### AgHgSI (Pmma): setting density by biaxial strain in the (001) plane

Search over biaxial strain in the (001) plane for AgHgSI (Pmma). Target density: 6.414 g/cm³ ± 0.004 g/cm³. Method r2SCAN, program VASP. We can compute at 0, +0.8, +1.6 and +2.4 %, and at no setting in between.

Starting at 0 %: 6.496 g/cm³. Current result: too high. Because stretching a crystal usually lowers its density, +0.8 % is the setting to try next. The run gives 6.468 g/cm³. A straight line through the last two runs reaches the target near +2.34 %. Nearest available setting +2.4 % gives 6.416 g/cm³. The target is met within tolerance after three runs. No further runs.

Runs so far, in the order they were carried out:

| strain (%) | density (g/cm³) |
|---|---|
| 0 | 6.496 |
| 0.8 | 6.468 |
| 2.4 | 6.416 |